**Finding the pressure that gives GaSb (zinc blende) its target density**

This memo tracks a search: for GaSb (zinc blende), what pressure brings the density to 5.99 g/cm³ within 0.20 g/cm³? Each run uses PBE in the unnamed code. The settings available for runs are -2, -1, 0, 1.8, 9, 18, 30, 45 and 60 GPa, and only those.

At 45 GPa, the first result is 7.88 g/cm³.
So far the result is too high. We know that pressure raises the density, so that points to 1.8 GPa as the next setting. It gives 5.50 g/cm³.
The straight line through the two most recent runs hits the target around 10.7 GPa. At 9 GPa, the nearest available setting, we get 6.11 g/cm³.
That is inside the tolerance, so the search stops here after three runs.

Here is the full list of runs described above, in order:

| pressure (GPa) | density (g/cm³) |
|---|---|
| 45 | 7.88 |
| 1.8 | 5.50 |
| 9 | 6.11 |